The volume per atom of InGaZnO4 (R3m) depends on the strain along [11-20] under uniaxial stress. We seek the setting that gives 11.560 Å³, within 0.006 Å³, using calculations with PET-MAD-S 1.6 in UPET. The admissible settings for a run are -3, -2, -1 and 0 %. No other values can be treated.

At 0 %, the initial run gives 11.632 Å³. Because stretching a crystal usually gives it more volume, a result that is too high tells us on which side of the current setting to look. The next run uses -1 % and yields 11.595 Å³. From a linear estimate based on the last two runs, the target should be reached at about -1.9 %. The run at -2 %, the nearest possible setting, gives 11.556 Å³. This agrees with the target within the tolerance, and the search concludes.